The aim here is to find the biaxial strain in the (10-10) plane at which Se (P3_221) attains a minimum direct gap of 0.243 eV, to within 0.010 eV. The answer comes from calculations with vdW-DF-cx, run in VASP. Within this study, a crystal can be computed at -1.6, -0.8, 0, +0.8 and +1.6 % only.

The search begins at -0.8 %, where the result is 0.452 eV. This is too high, and a single run does not show which way to go, so a second run is made at 0 %. It gives 0.393 eV. A linear estimate from the two most recent results points to roughly +2.03 %. The closest setting that can be used is +1.6 %, and it yields 0.248 eV. This meets the target within the tolerance, and three runs were needed in all.